The question now is which of 10 bismuth-doped crystals has a maximum gap near the Fermi level of 0.9 eV, to within 0.1 eV. I calculate the maximum gap near the Fermi level with r2SCAN in the unnamed plane-wave code, one candidate at a time.

The table below lists the distance to the site's neighbours of every candidate, taken from earlier calculations.

```
candidate   crystal structure                             defect  mean distance to neighbours (Å)
MgPSe3                      –  Bi-doped, sheet, cell of 40 atoms                           2.5867
Al3In4Sb7                  Cm         Bi-doped, cell of 42 atoms                           2.8678
HfSn3S8                  R-3m         Bi-doped, cell of 48 atoms                           2.5931
RuTeSe                 Pmn2_1         Bi-doped, cell of 24 atoms                           2.7117
CdGeAs2                 I-42d         Bi-doped, cell of 40 atoms                           2.7625
BeCdGe2As4                I-4         Bi-doped, cell of 40 atoms                           2.8183
Si5GeN8                   I-4         Bi-doped, cell of 56 atoms                           2.1643
Hf2CN4                  P-3m1         Bi-doped, cell of 28 atoms                           2.2337
Mg3ZnO4                  Cmmm         Bi-doped, cell of 48 atoms                           2.3243
Ag2O3                    Fdd2         Bi-doped, cell of 30 atoms                           2.2211
```

Among bismuth-doped crystals, a larger distance to the site's neighbours has mostly gone with a smaller maximum gap near the Fermi level in earlier results, so I let that steer the search.

1. The first candidate is Bi-doped Si5GeN8. It gives 2.1 eV.
2. Too high, then. I move to Bi-doped HfSn3S8, whose distance to the site's neighbours is larger at 2.5931 Å, and get 0.4 eV.
3. Since the value lies below the target, I choose a crystal with a smaller distance to the site's neighbours. This is Bi-doped MgPSe3 (2.5867 Å), which gives 0.9 eV.

That meets the target 0.9 eV within the tolerance, so the search ends with this crystal.